For Mo4Te7Se (P3m1), we search for the biaxial strain in the (0001) plane that yields a density of 7.618 g/cm³, allowing a deviation of 0.020 g/cm³. Each trial is a calculation with r2SCAN+rVV10 in VASP. The calculations, however, can only be carried out at -3.6, -2.4, -1.2 and 0 %, and at no other settings.

At 0 %, the initial run gives a value of 7.479 g/cm³. The result up to this point is too low. It is known that stretching a crystal usually lowers its density, so the setting has to be shifted accordingly, and with -1.2 % the calculation gives 7.612 g/cm³. Since this is within the tolerance, no further runs are needed, and the search ends after two runs.